Using VASP with PBE, candidates among 12 crystals of four elements are calculated one by one until one has a mean nearest-neighbour distance of 2.02 Å, within 0.04 Å.

Known mean atomic masses of the candidates:

| candidate | mean atomic mass (u) |
|---|---|
| LiScCoH5 (P4/nmm) | 14.5 |
| K2Si2Sn2O7 (P-3m1) | 37.2 |
| ZrHf3P3C (Amm2) | 91.5 |
| Mg2ZnCdO4 (Cm) | 36.3 |
| Al8In2Sb5P5 (Cm) | 60.5 |
| Au3PtSn2Bi2 (P3m1) | 180.2 |
| KScFe2O4 (P4/mmm) | 32.5 |
| MnCoNiPd (Pmm2) | 69.7 |
| HfSi3Ge2C2 (P3m1) | 54.0 |
| Rb3K3Ag2O2 (Pmmm) | 62.1 |
| ZrHfTi2O8 (P-1) | 41.1 |
| ZrTiSi2Ge2 (P2) | 56.8 |

For crystals of four elements, earlier results link a higher mean atomic mass with a larger mean nearest-neighbour distance in most cases. Candidates are picked with this in mind. Run 1 is HfSi3Ge2C2. Result: 2.14 Å. The result is above target. Next comes ZrHfTi2O8, whose mean atomic mass is lower at 41.1 u, and it gives 1.99 Å. This crystal fits the target, and the search ends after two runs.